# Finding the pressure at which InNi3CuAg (P-6m2) has the desired mean nearest-neighbour distance

The aim is to find the pressure at which the mean nearest-neighbour distance of InNi3CuAg (P-6m2) comes to 2.5062 Å, within 0.0030 Å. Calculations with PET-OMat-S in UPET are used for this. Only the settings 0, 2.5, 5 and 10 GPa are available for runs.

The search begins at 0 GPa, with a result of 2.5202 Å.

It is known that pressure usually brings the atoms closer together. With the current value too high, this points to 2.5 GPa as the next setting, which gives 2.5044 Å. The result lies within the tolerance of the target value, so the search is complete after two runs.